## Which of the hafnium-doped crystals reaches the wanted substitution energy

Among 13 hafnium-doped crystals, the one with a substitution energy of 0.67 eV, within 0.06 eV, was sought by calculating one candidate after another with r2SCAN in VASP 6.6.1.

Earlier calculations give the distance to the site's neighbours of every candidate, and these values are collected in the following table.

| candidate | crystal structure | defect | mean distance to neighbours (Å) |
|---|---|---|---|
| TiCr2 | cubic Laves | Hf-doped, cell of 24 atoms | 2.887 |
| ZrAg | R-3m | Hf-doped, cell of 32 atoms | 3.035 |
| MgZn2 | cubic Laves | Hf-doped, cell of 24 atoms | 3.014 |
| Zr3NbC4 | R-3m | Hf-doped, cell of 32 atoms | 2.307 |
| NbC | rock salt | Hf-doped, cell of 32 atoms | 2.258 |
| Ta2NbIr | Heusler | Hf-doped, cell of 32 atoms | 2.819 |
| InCuSe2 | I-42d | Hf-doped, cell of 32 atoms | 2.544 |
| ZrV2 | cubic Laves | Hf-doped, cell of 24 atoms | 3.049 |
| ScNi2 | cubic Laves | Hf-doped, cell of 24 atoms | 2.863 |
| Sc5AlN6 | C2/m | Hf-doped, cell of 24 atoms | 2.199 |
| TiAl6W | C2/m | Hf-doped, cell of 48 atoms | 2.815 |
| YIr2 | cubic Laves | Hf-doped, cell of 24 atoms | 3.117 |
| TiAl3 | Cu3Au type | Hf-doped, cell of 32 atoms | 2.837 |

Since earlier results for hafnium-doped crystals mostly pair a larger distance to the site's neighbours with a higher substitution energy, candidates were chosen with this in mind.

1. Hf-doped ZrAg is taken first, and its substitution energy comes to 0.15 eV.
2. The value is too low, which points to a crystal with a larger distance to the site's neighbours, and Hf-doped YIr2, whose distance to the site's neighbours is 3.117 Å, yields 0.68 eV.

This is the crystal the search was looking for, so no further candidates were examined.